Finding the strain along [111] under uniaxial stress that gives PbO2 (Pa-3) the wanted density

At which strain along [111] under uniaxial stress does the density of PbO2 (Pa-3) come to 9.812 g/cm³, within 0.007 g/cm³? Calculations with PBEsol in SIESTA answer this. Only the settings 0, +1, +2 and +3 % can be used for the calculations.

A first run at +3 % gives 9.721 g/cm³. The value so far is too low. Since stretching a crystal usually lowers its density, the next run moves to +1 %, which gives 9.812 g/cm³. With this result inside the tolerance, the search for 9.812 g/cm³ is complete after two runs.